Among crystals with the cubic perovskite structure: finding a crystal with a given lattice parameter a

The task was to find a crystal with a lattice parameter a of 3.82 Å, within 0.04 Å, among 10 crystals with the cubic perovskite structure. Calculations used PBEsol in the unnamed plane-wave code, one crystal after another.

The mean atomic mass was already known for every candidate. It is listed below.

```
candidate  mean atomic mass (u)
CaTiO3                    27.19
CsPbBr3                  115.96
SrTiO3                    36.70
KMgH3                     13.29
CaTiSe3                   64.97
RbCdF3                    50.97
LaTiO3                    46.95
BaTiO3                    46.64
PbZrO3                    69.28
NaWO3                     50.97
```

Earlier results for crystals with the cubic perovskite structure showed a pattern. Those with a higher mean atomic mass mostly had a larger lattice parameter a. This guided the choice.

First came CsPbBr3. Its lattice parameter a was 5.87 Å. Above the target. A crystal with a lower mean atomic mass was needed. We took CaTiO3 (27.19 u), which gave 3.84 Å. The crystal matched the target. We stopped here.